The task is to find out at which biaxial strain in the (0001) plane the mean nearest-neighbour distance of CaPbF4 (R-3m) equals 2.409 Å, within 0.001 Å, using calculations with PET-MAD-S 1.6 in UPET 0.3.1. The available settings are -2, -1, 0, +1 and +2 %, and runs can only be done at these values.

We start at +1 % and get 2.405 Å. The value so far is too low. Since stretching a crystal usually moves its atoms apart, the next run uses +2 %, and it gives 2.409 Å. That is close enough to the target of 2.409 Å, so the search stops here after two runs.